**A search over the strain along [001] under uniaxial stress for a chosen minimum direct gap of SiGeO4 (Cmmm)**

Using PBE in FLEUR, we seek the strain along [001] under uniaxial stress for which the minimum direct gap of SiGeO4 (Cmmm) comes to 2.95 eV, allowing a tolerance of 0.02 eV. Before these calculations, the structures had been relaxed with PBEsol. Only the settings -2, -1, 0, +1 and +2 % were available for the calculations, and any answer must be drawn from them.

The search opens with a run at -2 %, which gives 3.16 eV. With the first run at a limit of the range and its value too high, the search could move in one direction only. It turned next to -1 %, and the result was 3.06 eV. Drawing a straight line through the last two results places the target near +0.1 %. The run at 0 %, the nearest possible setting, gives 2.96 eV. This meets the target of 2.95 eV within the tolerance, and the search stops.